I searched for the share of Nb replaced by Ti that gave ZrNbN2 (P4/mmm) a maximum zone-centre vibration frequency of 545 cm⁻¹ within 7 cm⁻¹, calculating each setting with SevenNet-0 in SevenNet. I was limited to runs at 0, 33.3, 66.7 and 100 %, so no intermediate settings were tried.

I started at 66.7 %, which gave 503 cm⁻¹. This was too low. With only one result I could not tell which way to move, so the second run was at 33.3 %, giving 487 cm⁻¹. The last step had gone the wrong way, so the next run was at 100 %, on the other side. It gave 542 cm⁻¹. That matched the target of 545 cm⁻¹ within the tolerance, so I stopped.